The aim is the strain along [0001] under uniaxial stress at which MgHgO2 (R-3m) has a volume per atom of 13.274 Å³ (tolerance 0.010 Å³). Runs were done with PBEsol in VASP 6.6.1. The setting can only take the values -1.2, 0, +1.2 and +2.4 %.

First run, at 0 %: 13.333 Å³.

The value so far is too high. Since stretching a crystal usually gives it more volume, the next setting to try is -1.2 %, which gives 13.274 Å³. That is close enough to 13.274 Å³ to be within the tolerance, so no further runs are needed.